The task is to find, among 13 crystals that contain oxygen, a crystal with an elastic constant C12 of 53 GPa, within 4 GPa. Candidates are calculated one after another with HSE06 in the unnamed plane-wave code. For each candidate, the formation energy has already been calculated. These values are collected in the following table.

```
candidate         structure  formation energy (eV/atom)
CaGeO3     cubic perovskite                      -2.256
Ba3GaO                Pm-3m                      -1.167
Ba6SiGeO2            P4/mmm                      -1.296
BaSr3Sb2O              I4mm                      -1.725
SrMnSO6                P312                      -1.737
Y3GaO                 Pm-3m                      -1.472
Ba2ZrPdO6             Fm-3m                      -2.428
LuSiO                  R-3m                      -2.234
AlGaAu2O4              R-3m                      -1.553
HfZn2SiO6                R3                      -2.438
Rb2KTa3O9              P3m1                      -2.669
ScSiO                  R-3m                      -2.180
YScCO                P6_3mc                      -1.959
```

Earlier results for crystals that contain oxygen show that those with a higher formation energy mostly have a lower elastic constant C12. This guides the choice of the next candidate.

The first candidate is ScSiO, and its elastic constant C12 comes out as 85 GPa. Since the value lies above the target, YScCO follows, with its higher formation energy of -1.959 eV/atom. It yields 89 GPa. For YScCO, the value moved away from the target, contrary to the rule of thumb. Evidently the formation energy does not decide the outcome alone, and the search goes on. Since the value lies above the target, AlGaAu2O4 follows, with its higher formation energy of -1.553 eV/atom. It yields 103 GPa. The result for AlGaAu2O4 moved away from the target, against the rule of thumb, so the formation energy is not all that counts. The search continues. Since the value lies above the target, Ba6SiGeO2 follows, with its higher formation energy of -1.296 eV/atom. It yields 22 GPa. A straight line through the last two results puts the target at a formation energy of about -1.394 eV/atom. Of the remaining candidates, Y3GaO comes nearest (-1.472 eV/atom), and it gives 53 GPa. With this value the target of 53 GPa is met within the tolerance, and this crystal is taken as the one sought.